Calculations with CHGNet 0.3.0, run in the chgnet package, are used to find the pressure that gives In3Pd8Sn (P-6m2) a mean nearest-neighbour distance of 2.646 Å within 0.003 Å. Runs can be carried out at the following settings only: 0, 4, 8 and 12 GPa.

At 0 GPa, the first calculation yields 2.700 Å.

It is known that pressure usually brings the atoms closer together. With the current value too high, this points to 4 GPa as the next setting, which gives 2.676 Å.

By a linear estimate from the last two runs, the target lies near 9.0 GPa. The closest available setting, 8 GPa, gives 2.656 Å.

The last step went the right way but not far enough, so the next run is at 12 GPa. It gives 2.640 Å.

Since 8 GPa and 12 GPa are neighbours among the available settings and bracket the target of 2.646 Å without either meeting the tolerance, no suitable setting exists. The better of the pair is 12 GPa, which gives 2.640 Å. A linear fit between the two results puts the crossing at about 10.5 GPa.